The target is a Young's modulus of 67.2 GPa, with a tolerance of 7.0 GPa. The candidates are 12 crystals of four elements. The Young's modulus comes from SevenNet-l3i5+D3(BJ) calculations in SevenNet, one crystal at a time.

Earlier calculations provide these values of the formation energy:

| candidate | formation energy (eV/atom) |
|---|---|
| ZrTiZn2O6 (R3) | -2.461 |
| BaZrSi2O7 (Imma) | -2.737 |
| Sc2TaNbO8 (Cmmm) | -3.091 |
| YScAl2O6 (P-3m1) | -3.307 |
| Zn8TeSeS6 (Cm) | -0.754 |
| In7As3P3N (Imm2) | -0.100 |
| SiGe2Sn3N8 (Pm) | -0.109 |
| Mg2GeSnO6 (Cc) | -2.058 |
| BiSb3Te4S2 (Cm) | -0.258 |
| CeCuSiH (P-3m1) | -0.536 |
| ZrHfSe3S (Pm) | -1.410 |
| ScAlGa2S6 (R3) | -1.107 |

The choice is guided by earlier results for crystals of four elements. In these, a higher formation energy mostly comes with a lower Young's modulus. The first candidate is YScAl2O6. Its Young's modulus comes out at 224.1 GPa. This is too high. A crystal with a higher formation energy is next: Zn8TeSeS6, with -0.754 eV/atom. It gives 64.3 GPa. This crystal is the one sought. The search ends.